**Finding the right pressure for a chosen volume per atom in Ba2TiPbO6 (P4/mmm)**

We look for the pressure that gives Ba2TiPbO6 (P4/mmm) a volume per atom of 13.661 Å³, within 0.080 Å³. Each run is an r2SCAN calculation in the unnamed plane-wave code. Runs were possible at a fixed set of settings only. These were 0, 5, 10 and 15 GPa.

A first calculation at 0 GPa gives 14.253 Å³. The current value is too high. Here the physics helps, since pressure lowers the volume per atom. The next setting is therefore 10 GPa. It gives 13.434 Å³.

A straight line through the last two runs hits the target at about 7.2 GPa. The nearest available setting is 5 GPa. It gives 13.809 Å³. So the search stops here. The results for 5 GPa and 10 GPa, which are neighbours, enclose 13.661 Å³. Still, neither is within the tolerance. The closer result belongs to 5 GPa: 13.809 Å³. A straight line between the two would meet the target at about 7.0 GPa.

For reference, the table shows each run from the search above, in the order they were made.

```
pressure (GPa)  volume per atom (Å³)
0                             14.253
10                            13.434
5                             13.809
```